The goal is a Debye temperature of 209.37 K, within 4.00 K, found among 11 crystals that contain mercury. The Debye temperature of each candidate is calculated in turn with Stillinger-Weber in LAMMPS.

For guidance, here is the known mean atomic mass of each candidate.

```json
[
  {"candidate": "Zn4HgSe2S3", "structure": "Cm", "mean atomic mass (u)": 72},
  {"candidate": "CdHgTeSe", "structure": "I-4m2", "mean atomic mass (u)": 130},
  {"candidate": "Zn2CdHgS4", "structure": "P3m1", "mean atomic mass (u)": 72},
  {"candidate": "ZnHgTeSe", "structure": "Pmm2", "mean atomic mass (u)": 118},
  {"candidate": "Zn2CdHg3Te6", "structure": "Cm", "mean atomic mass (u)": 134},
  {"candidate": "Zn2Hg2Te3S", "structure": "Pm", "mean atomic mass (u)": 118},
  {"candidate": "Zn2CdHgSe2S2", "structure": "P3m1", "mean atomic mass (u)": 83},
  {"candidate": "ZnCdHgSe3", "structure": "C222_1", "mean atomic mass (u)": 103},
  {"candidate": "HgCdTe2", "structure": "P6_3mc", "mean atomic mass (u)": 142},
  {"candidate": "ZnHgS2", "structure": "P3m1", "mean atomic mass (u)": 83},
  {"candidate": "Zn2CdHgTe2Se2", "structure": "Pc", "mean atomic mass (u)": 107}
]
```

Among crystals that contain mercury, a higher mean atomic mass has mostly gone with a lower Debye temperature in earlier results. That guides the choice here. Candidate one is Zn2CdHgS4, which gives 295.64 K. Since the result is too high, we turn to ZnHgTeSe, which has a higher mean atomic mass (118 u). It gives 188.32 K. Drawing a straight line through the last two results, the target should lie near a mean atomic mass of 109 u. The closest remaining candidate is Zn2CdHgTe2Se2 (107 u), which gave 210.41 K. That matches 209.37 K within the tolerance, so this is our crystal.